Using CP2K with LDA, the workflow calculates the mean nearest-neighbour distance of 14 crystals that contain arsenic one by one until it finds a value of 2.154 Å, within 0.020 Å.

The table below gives the mean atomic mass of each candidate, which is available before the search begins.

```
candidate	structure	mean atomic mass (u)
AlIn2Sb2As	I-4m2	96
AlB2As3	P-3m1	46
Co2Ni2As3P	Pmm2	61
MoAsF	R3m	63
MgAs2O6	C2/m	30
AlB2AsP2	I-4m2	31
As2Se3	Pnma	77
Ga5Sb3As2	Imm2	86
B2SbAs	P-4m2	55
In2AsN	P3m1	80
AlGaIn2SbAs3	Cm	84
Ga3BAs4	P3m1	65
GaBAs2	I-42d	58
Ga4In2Sb3AsP2	P1	84
```

The choice is guided by earlier results for crystals that contain arsenic, where the mean nearest-neighbour distance is mostly larger when the mean atomic mass is higher. Starting the search, AlIn2Sb2As is calculated first and gives 2.644 Å. With the last result too high, B2SbAs is chosen next for its lower mean atomic mass of 55 u. Its calculation gives 2.123 Å. A straight line through the last two results puts the target at a mean atomic mass of about 57 u. Of the remaining candidates, GaBAs2 comes closest with 58 u, and it gives 2.166 Å. This crystal is therefore the one the search was looking for, and the search ends after three runs.